To find the shear strain between [110] and [001] that brings the band gap of AlP (zinc blende) to 1.60 eV (tolerance 0.01 eV), we ran a series of PBE calculations in PySCF 2.15.1. Structural relaxation had been carried out beforehand with PBEsol. Only the settings 0, +1.2, +2.4 and +3.6 % are accessible in the present set of runs.

We started at 0 %, which gives 1.66 eV. +1.2 % was tried next, because the first run, made at the end of the range of settings, gave a value that was too high and left candidates on one side only. It gave 1.60 eV. Since this result is within the tolerance, no further runs were needed. In total, the search took two runs.